We searched 9 sheets that contain bismuth for an electron affinity of 3.961 eV (tolerance 0.010 eV), calculating one candidate after another with r2SCAN+rVV10 in the unnamed code. Previous calculations provide the mean nearest-neighbour distance for every candidate, listed below.

```
candidate            form  mean nearest-neighbour distance (Å)
Bi2Te3       single layer                                3.093
LiBiBr2Cl2       3 layers                                2.677
Bi4Sb2Te8S       2 layers                                3.022
BiSb5Te6Se3  single layer                                2.978
GeSnBi4Te8   single layer                                3.039
SnBiSbTe4        2 layers                                3.074
PbBi2Te4         2 layers                                3.127
GeBi2Te4         2 layers                                3.012
AgBiP2Se6        2 layers                                2.328
```

Earlier results for sheets that contain bismuth suggest that the electron affinity is mostly larger where the mean nearest-neighbour distance is larger, and the search uses this as a guide.

1. For SnBiSbTe4, the first candidate, the electron affinity is 4.305 eV.
2. The value is too high, so the next candidate, LiBiBr2Cl2, has a smaller mean nearest-neighbour distance (2.677 Å). It yields 3.970 eV.

That identifies the crystal sought, and no further candidates are needed.